## Searching sheets that contain sulfur for a target electron affinity

This search goes through 10 sheets that contain sulfur until one reaches an electron affinity of 4.06 eV within 0.07 eV. Calculations use vdW-DF-cx in SIESTA, one candidate at a time. The table lists the band gap of each candidate, taken from earlier calculations.

```
candidate                   form  band gap (eV)
Sc2Ge2S5                2 layers           1.01
ZrTi2S6             single layer           0.26
HfSnS4              single layer           0.15
ZrSn2S6             single layer           0.82
Ge2SeS                  3 layers           1.11
MoS2       turned 180°, S over S           1.57
PtSnS4                  2 layers           1.17
HfS2                    4 layers           1.00
ZrHf2S6             single layer           1.06
HfTiS4              single layer           0.60
```

For sheets that contain sulfur, earlier results link a larger band gap to a smaller electron affinity in most cases. This trend guides which candidate is tried next.

Starting with Ge2SeS, we obtain an electron affinity of 3.67 eV. The result is below the target. We move to a smaller band gap and try ZrSn2S6 (0.82 eV), which gives 5.84 eV. Joining the last two results by a straight line gives a band gap of about 1.06 eV. ZrHf2S6, with 1.06 eV, is nearest among those left and yields 5.35 eV. No untried candidate has a band gap between 1.06 eV and 1.11 eV, which is where the results and the search rule place the wanted crystal. The search therefore stops after three runs. Of all results, the one for Ge2SeS came closest, at 3.67 eV.